# Matching a target static permittivity in Cs2SnCl6 (Fm-3m) by varying the share of Cl replaced by Br

For Cs2SnCl6 (Fm-3m), a static permittivity of 6.93 is wanted, within 0.04. The share of Cl replaced by Br that gives it is found from PBEsol calculations in VASP 6.6.1. The runs are limited to 0, 16.7, 50 and 83.3 %.

The starting point is 0 %. There, 6.11 is found. Too low a value was returned by the first run. That run had been made at an extreme setting. For this reason the remaining candidates all lie on one side, and 50 % is taken next. The result is 6.73.

Moving on in the same direction, 83.3 % is tried. It gives 6.93. The tolerance is met, so no further runs are needed.